**Finding the biaxial strain in the (001) plane at which Cu6Te5S (Pmm2) reaches a set volume per atom**

Using PBE+D3(BJ) in the unnamed plane-wave code, runs at several settings of biaxial strain in the (001) plane are made until the volume per atom of Cu6Te5S (Pmm2) lies within 0.006 Å³ of 20.524 Å³. Results can be obtained for 0, +0.5, +1 and +1.5 %, and for no other settings.

To begin, 0 % is tried, giving 20.433 Å³. Next step: +0.5 %, chosen because the value is too low and stretching a crystal usually gives it more volume. This run gives 20.488 Å³. Next comes +1 %, the available setting nearest to +0.83 %, where a straight line through the last two runs reaches the target. It gives 20.528 Å³. This is within the tolerance, so the search ends here.